### Which of the crystals of space group P-6m2 has the wanted elastic constant C12

Among 9 crystals of space group P-6m2, which one has an elastic constant C12 of 48.0 GPa, within 8.0 GPa? MACE-MPA-0 calculations in MACE 0.3.16 are run for one candidate at a time. Volume per atom for each candidate, from earlier calculations:

```
candidate  volume per atom (Å³)
VCrMo2N4                   9.30
KZn4SbO3                  18.54
Ti3Fe3Sn2                 16.20
InSb2P3                   27.60
MgIn2SiO6                 11.84
Ta3Mn3Sn2                 17.26
Sc2PtSnO6                 13.22
LaGaGe                    23.45
Lu2ScGaS6                 22.81
```

For crystals of space group P-6m2, earlier results indicate that the elastic constant C12 is mostly lower where the volume per atom is larger. The search uses this to decide which candidate to try. The search starts with VCrMo2N4. The result is 270.8 GPa. Too high. Next is a crystal with a larger volume per atom, LaGaGe at 23.45 Å³. Result: 44.4 GPa. This is the crystal searched for. The search ends.